**Reaching a set band gap in HgI (I4/mmm) by varying the pressure**

I looked for the pressure at which the band gap of HgI (I4/mmm) hits 1.34 eV (tolerance 0.05 eV), using GLLB-SC in GPAW. Geometries come from an earlier relaxation with r2SCAN+D3(BJ). Runs are only available at 0, 1, 2 and 3 GPa.

At 1 GPa the result is 1.91 eV. Too high. With one point the direction is unclear, so a second run at 2 GPa gives 1.58 eV. Drawing a straight line through the last two results gives about 2.7 GPa. At 3 GPa, the closest setting, the result is 1.32 eV. Close enough to 1.34 eV, so that ends the search after three runs.